For BP (zinc blende), the strain along [110] under uniaxial stress is sought at which its minimum direct gap comes to 3.06 eV, within 0.02 eV, by means of GFN1-xTB calculations performed with tblite. Calculations are available only at -3, -2, -1 and 0 %, so the answer can be given only in terms of these settings.

The first run, at 0 %, gives 3.18 eV.

The opening run used a setting at the limit of the range, and its value turned out to be too high. This left only one side of the range open, so the search moved on to -1 %, where the value was 3.06 eV.

No further calculation is required, as this result already lies within the tolerance.